The target is an ionisation energy of 12.292 eV, within 0.200 eV. The candidates are 10 films with (11-20) faces. One candidate at a time is calculated with HISS in the unnamed plane-wave code. Relaxation of the structures was done separately, with r2SCAN. The table below lists one value per candidate. That value is the band gap, taken from earlier calculations.

```
candidate	crystal structure	film	band gap (eV)
MgZn2N2(11-20)	P-3m1	6.6 Å	2.314
Ca2SF2(11-20)	P-3m1	9.7 Å	4.296
Al3InBAs5(11-20)	R3m	5.9 Å	0.787
CuSiAsS(11-20)	R3m	9.4 Å	1.244
GaInF6(11-20)	R-3	12.9 Å	6.728
Ga4BSb2As3(11-20)	R3m	6.0 Å	0.722
ZnMoN2(11-20)	P6_3/mmc	4.3 Å	0.934
MnNiF6(11-20)	R-3	4.9 Å	3.240
Al3GaP2N2(11-20)	P3m1	5.2 Å	2.626
PbTe(11-20)	NiAs type	11.2 Å	0.363
```

This search draws on earlier results for films with (11-20) faces. In those, the ionisation energy was mostly higher when the band gap was larger. The next candidate is chosen accordingly.

First, MnNiF6(11-20) is calculated. It gives 10.897 eV.

A result that is too low calls for a larger band gap. The candidate Ca2SF2(11-20) has 4.296 eV. It yields 5.495 eV.

The step to Ca2SF2(11-20) went the wrong way. The rule of thumb does not always hold. The band gap is one factor among others. A result that is too low calls for a larger band gap. The candidate GaInF6(11-20) has 6.728 eV. It yields 12.226 eV.

The crystal matches the target within the tolerance. No further candidates are needed.